The question is which of 12 mercury-doped crystals reaches a change in volume per atom of 0.8 % within 0.1 %. Each candidate gets its own PBEsol calculation in Quantum ESPRESSO 7.5.

From earlier calculations I already have the distance to the site's neighbours for every candidate, listed below.

| candidate | crystal structure | defect | mean distance to neighbours (Å) |
|---|---|---|---|
| Ga2SbP | R3m | Hg-doped, cell of 32 atoms | 2.6445 |
| Al2Ga3Sb5 | R3m | Hg-doped, cell of 30 atoms | 2.7455 |
| AlGaIn2P4 | P-4m2 | Hg-doped, cell of 32 atoms | 2.5169 |
| Sc2AlN3 | Immm | Hg-doped, −1.5% biaxial strain in the (001) plane, cell of 30 atoms | 2.3161 |
| AlGaIn2N4 | I-4 | Hg-doped, cell of 32 atoms | 2.2276 |
| NaLaO2 | R-3m | Hg-doped, cell of 28 atoms | 2.7574 |
| GaAlN2 | C222 | Hg-doped, −1.5% biaxial strain in the (110) plane, cell of 32 atoms | 2.1860 |
| GaInCu2O4 | P-3m1 | Hg-doped, cell of 32 atoms | 2.2768 |
| GaInSb2 | P3m1 | Hg-doped, cell of 36 atoms | 2.7769 |
| Cu2ZnSnS4 | I-42m | Hg-doped, cell of 32 atoms | 2.5245 |
| Sc3Al2GaN6 | Cm | Hg-doped, cell of 24 atoms | 2.2377 |
| AlGa2As2P | I-4m2 | Hg-doped, cell of 30 atoms | 2.5753 |

For mercury-doped crystals, earlier results suggest that the change in volume per atom is mostly smaller when the distance to the site's neighbours is larger. I pick the next candidate with this in mind.

I start with Hg-doped AlGa2As2P, which gives 1.2 %. That is too high, so I take a crystal with a larger distance to the site's neighbours: Hg-doped Al2Ga3Sb5, with 2.7455 Å. It gives 0.8 %. So this is the one, found after two runs.